For Zr4ZnPt (C2/m), we look for the biaxial strain in the (001) plane at which the volume per atom comes to 20.061 Å³, allowing a deviation of 0.040 Å³. Each run uses MACE-MPA-0 in MACE. Calculations are available only at the following settings: -1, 0, +1 and +2 %.

The first run, at 0 %, gives 20.167 Å³. Physics tells us that stretching a crystal usually gives it more volume. With the current value too high, the search moves to -1 %, which gives 19.977 Å³. No setting meets the target of 20.061 Å³. Its value falls between the results for -1 % and 0 %, which are neighbours, but both miss it. Of the two, -1 % comes closest at 19.977 Å³, and linear interpolation places the target at about -0.6 %.